For MgO (rock salt), the strain along [110] under uniaxial stress is sought at which the minimum direct gap equals 4.235 eV to within 0.020 eV. The calculations use vdW-DF-C09 in SIESTA. Runs may be made at 0, +1.2, +2.4 and +3.6 %. No other settings are possible.

A first run is made at 0 %. It gives 4.500 eV. The first value, obtained at the extreme setting, exceeds the target. Only one side is left open, and the next run, with +2.4 %, gives 4.227 eV. The result lies within the tolerance of the target value, so the search is complete after two runs. By interpolation between the runs, the exact value of 4.235 eV corresponds to about +2.33 %.